### Locating the strain along [0001] under uniaxial stress that yields the required uniaxial stress in TiPt4Te5Se5 (P3m1)

This entry records a search for the strain along [0001] under uniaxial stress that brings the uniaxial stress of TiPt4Te5Se5 (P3m1) to 0.24 GPa, with a tolerance of 0.05 GPa. Each run uses PBE+D3(BJ) in VASP. The settings open to calculation are limited to -1, -0.5, +0.5 and +1 %.

The first run, at -0.5 %, gives -0.25 GPa. At this stage the result is too low. It is known that more stretching needs more tensile stress, so the search moved to +0.5 %, which gave 0.24 GPa. This lies within the tolerance, so the search ends here.